The question here is at which shear strain between [010] and [100] the mean nearest-neighbour distance of SbAsP2 (P1) reaches 2.4281 Å, within 0.0005 Å, and we answer it with MACE-MPA-0+D3(BJ) calculations in MACE 0.3.16. We're limited here, because the only settings available for a run are 0, +2.25, +4.5 and +6.75 %.

The first run is at 0 %, and it comes out at 2.4379 Å. The first run lay at the limit of the available settings, and its value is too high. Of the settings left, +4.5 % is taken next. The result is 2.4315 Å. A straight line through the last two runs reaches the target at about +6.9 %. The nearest setting we can use is +6.75 %, and it gives 2.4282 Å. That is within the tolerance of the target, so the search stops here.